Picking a crystal by its band gap from crystals that contain sulfur

One of 11 crystals that contain sulfur is wanted whose band gap is 2.026 eV within 0.100 eV. The band gap comes from PBEsol runs in GPAW 26.7.0, one crystal per run.

Previous calculations provide the formation energy for each candidate, shown in the table.

| candidate | structure | formation energy (eV/atom) |
|---|---|---|
| MgAg2GeS4 | I-4 | −0.5502 |
| TaInSe2S2 | P2_1/c | −0.5174 |
| Mg3ZnSeS3 | Pmm2 | −1.2035 |
| Cd4TeS3 | Pm-3m | −0.4005 |
| Na5InS4 | P2_1/m | −1.0371 |
| MoSnS4 | Imma | −0.4897 |
| Ag3AsS3 | R3c | −0.0924 |
| Pb4Se3S | Pm-3m | −0.5288 |
| Ta2NbWS8 | P-1 | −0.8404 |
| Cd5HgSeS5 | P3m1 | −0.5540 |
| Li6ZnS4 | P6_3mc | −1.2103 |

Earlier results for crystals that contain sulfur show that those with a higher formation energy mostly have a smaller band gap. This guides the choice of candidates. First run: TaInSe2S2, giving 0.000 eV. The result is below the target. We move to a lower formation energy and take Mg3ZnSeS3 (−1.2035 eV/atom), which gives 2.523 eV. The linear estimate is a formation energy of about −1.0683 eV/atom. Of the remaining candidates, Na5InS4 comes closest with −1.0371 eV/atom, and it gives 1.973 eV. This is the crystal that was looked for. Total: three runs.